The target is an effective electron mass of 0.175 mₑ, within 0.020 mₑ. The candidates are 10 crystals of space group Pm that contain arsenic. Each is calculated in turn with mBJ in VASP. A separate relaxation with PBEsol gave the crystal structures. The table gives the band gap for each candidate. These values come from earlier calculations.

```
candidate	band gap (eV)
Ca12AsP3N4	1.901
AlGa2InSb2As2	0.693
Al5SbAsP3	1.292
Al5GaSb5As	1.073
Al10Sb3As2P5	1.326
Ga2In2SbAs3	0.303
Ga3In3Sb3AsP2	0.449
Ca12As3PN4	1.697
Ga3In3Sb3As2P	0.297
Al2GaInSb2As2	0.757
```

The choice rests on earlier results for crystals of space group Pm that contain arsenic. There, a larger band gap mostly comes with a larger effective electron mass. The first calculation is for Ga3In3Sb3AsP2. It yields 0.081 mₑ. The result lies below the target. So we move to a larger band gap. AlGa2InSb2As2, with 0.693 eV, gives 0.121 mₑ. Draw a straight line through the last two points. It meets the target near a band gap of 1.022 eV. Al5GaSb5As is closest, at 1.073 eV, and yields 0.139 mₑ. The last two results define a straight line. It reaches the target at a band gap of roughly 1.833 eV. The nearest candidate left is Ca12AsP3N4, at 1.901 eV, which gives 0.578 mₑ. A straight line through the last two results puts the target at a band gap of about 1.141 eV. Among those left, Al5SbAsP3 comes nearest, at 1.292 eV. It gives 0.332 mₑ. Conclusion: the search finds no crystal. The target is 0.175 mₑ. By the results and the search rule, this requires a band gap between 1.073 eV and 1.292 eV. No untried candidate has a band gap in that range. Al5GaSb5As came closest, with 0.139 mₑ.